Calculations with r2SCAN+rVV10 in VASP are used to find at which pressure the density of WMoTe2S2 (P-6m2) comes to 7.994 g/cm³, within 0.040 g/cm³. Runs could be performed at 0, 2, 4 and 6 GPa and at no other settings.

To begin with, a run at 0 GPa gives 7.682 g/cm³. The value so far was too low. Since pressure raises the density, the next run moved to 4 GPa, which gave 8.246 g/cm³. On a straight line through the two latest results, the target falls at about 2.2 GPa, and the run at 2 GPa, the nearest available setting, gives 8.004 g/cm³. Since this is within the tolerance of the target value, the search was complete after three runs.